This search looked for the share of Rb replaced by Ag that brought the volume per atom of RbCl (rock salt) to 23.12 Å³, within 0.70 Å³, using PET-OMAD-S calculations in UPET. The settings open to the runs were limited to 0, 25, 50, 75 and 100 %.

At 100 %, the first result was 20.19 Å³.

The value from the first run, made at the edge of the available settings, was too low. This left settings on one side only. 50 % came next and gave 27.19 Å³.

A linear estimate from the last two runs put the target at about 79 %, so the next run was at 75 %, the closest setting available. It gave 23.48 Å³.

This met the target within the tolerance. In all, three runs were made.